At what pressure is the lattice parameter c of Mn3Al6CoCu2 (P4/mmm) equal to 18.31 Å, within 0.07 Å? We answer with SevenNet-0 runs in SevenNet. We may compute the crystal at 0, 5, 10 and 20 GPa and at no other setting.

A first run at 5 GPa yields 18.78 Å. Because pressure usually shortens the lattice parameters, a result that is too high calls for 20 GPa next. It gives 17.87 Å. Drawing a straight line through the last two points puts the target near 12.7 GPa. We run the nearest setting, 10 GPa, and get 18.27 Å. Close enough to 18.31 Å, within the tolerance. Done.

The following table summarizes every run described above, in order.

| pressure (GPa) | c (Å) |
|---|---|
| 5 | 18.78 |
| 20 | 17.87 |
| 10 | 18.27 |